**KScHf2O6 (Amm2): the pressure required for a specified change in volume per atom**

To locate the pressure giving a change in volume per atom of -3.48 % (within 0.20 %) for KScHf2O6 (Amm2), a series of PBE calculations was run in VASP. The grid of settings comprised 2.5, 5, 7.5 and 10 GPa only.

The search began at 7.5 GPa, where the value was -4.86 %. Since the value was below the target and one run gave no indication of direction, a second calculation was performed at 2.5 GPa, yielding -1.78 %. From the last two points, a linear estimate put the target at roughly 5.3 GPa. The closest setting, 5 GPa, was used next and gave -3.39 %. The result met the target of -3.48 % within the tolerance, so no further runs were made.